The aim is a crystal with a band gap of 1.17 eV, within 0.05 eV, chosen from 12 films that contain scandium. Candidates are calculated one by one with PBEsol in the unnamed code. Earlier calculations give me the mean nearest-neighbour distance for each candidate, as follows.

```
candidate         crystal structure                    film  mean nearest-neighbour distance (Å)
Sc2GeTe3Se(010)                Imm2                  11.6 Å                                2.699
ScTlS2(11-20)              P6_3/mmc                   5.6 Å                                2.579
ScMnNi2P2(010)               Pmc2_1                   6.9 Å                                2.315
ScTaC2(11-20)                  R-3m                   9.5 Å                                2.129
Y2ScGaN4(11-20)                 R3m                   6.6 Å                                2.076
YScSb(100)                   P4/nmm                  10.7 Å                                3.022
Sc2InN3(10-10)                P-3m1                   8.4 Å                                2.079
MgSc(110)                 CsCl type                   7.6 Å                                3.030
ScZnAlO4(11-20)                 R3m                   4.8 Å                                1.867
YScInN3(11-20)                 P3m1                  10.0 Å                                2.170
ScGaCu2O4(11-20)              P-3m1                   7.7 Å                                1.864
YSc4GaN6(110)                     –  9 Å, Ga at the surface                                2.157
```

For films that contain scandium, I know from earlier results that the band gap mostly falls as the mean nearest-neighbour distance rises. Where I need a smaller band gap, I pick a candidate whose mean nearest-neighbour distance is larger.

I start with YScSb(100), whose band gap comes out at 0.00 eV. The value falls short, so I look for a smaller mean nearest-neighbour distance and pick ScTlS2(11-20), at 2.579 Å. Its result is 1.17 eV. The result lies within the tolerance of the target, which makes this the crystal I wanted.